The task is to find, among 13 crystals of space group C2/m, one whose minimum optical phonon frequency equals 32.03 cm⁻¹ within 6.00 cm⁻¹. Calculations with PBEsol in the unnamed plane-wave code are done one candidate at a time. The table below gives the bulk modulus of each candidate, taken from earlier calculations.

```
candidate,bulk modulus (GPa)
VW2Si6,216.79
Si3GeO8,275.89
CoRuSi4,193.24
In5Ag2,54.72
Ba3MoO6,98.33
Ga2HgSe2,20.98
Mg2V2O7,110.93
SiGePb,53.60
TiNbCN,301.33
Al2Ga2SiO8,183.69
Si4Ge,88.75
Cr5W2,285.65
WMo2N3,391.57
```

For crystals of space group C2/m, earlier results indicate that the bulk modulus and the minimum optical phonon frequency tend to rise together. This informs which candidate to try.

1. The starting candidate is Ga2HgSe2. The value obtained is 12.93 cm⁻¹.
2. Too low. We move to a higher bulk modulus and select In5Ag2, with 54.72 GPa. There the value is 29.55 cm⁻¹.

The search is complete after two runs. This is the crystal sought.